# The lattice parameter a of HfSi2N4 (Cc) versus the pressure, and where it meets the target

Here the goal is a lattice parameter a of 6.24 Å for HfSi2N4 (Cc), within 0.01 Å, and the setting to vary is pressure. All runs use SevenNet-0+D3(BJ) in SevenNet 0.13.0. The available runs are at 0, 2, 4 and 6 GPa, and computing at any other setting was not possible.

First try: 2 GPa, which gives 6.21 Å. Here the physics helps: pressure usually shortens the lattice parameters. With the current value too low, the search moves to 0 GPa, giving 6.24 Å. That is within tolerance of the target, so the search stops here.